Using VASP with PBE+rVV10L, we change the biaxial strain in the (001) plane for WMo (CsCl type) until its volume per atom lies within 0.02 Å³ of 15.72 Å³. You can run the calculation at -0.75, 0, +0.75 and +1.5 %, but at no other setting.

We start at 0 % and obtain 15.86 Å³.

The value so far is too high. Since stretching a crystal usually gives it more volume, the next setting is -0.75 %, which gives 15.72 Å³.

The result is close enough to 15.72 Å³, and the search ends here.